## AlGa5N6 (R3): the density as a function of the strain along [0001] under uniaxial stress

At which strain along [0001] under uniaxial stress does the density of AlGa5N6 (R3) reach 5.493 g/cm³, within 0.006 g/cm³? Calculations with MACE-MPA-0 in MACE 0.3.16 are used to find out. Runs can be performed at -1.6, -0.8, 0, +0.8 and +1.6 % and at no other settings.

At −1.6 %, the starting point, the result is 5.583 g/cm³. The value so far is too high. Since stretching a crystal usually lowers its density, the next setting is 0 %. It gives 5.521 g/cm³. By a linear estimate from the two most recent runs, the target lies at about +0.72 %. At +0.8 %, the nearest available setting, the result is 5.489 g/cm³. The search ends here, after three runs. The result is within the tolerance.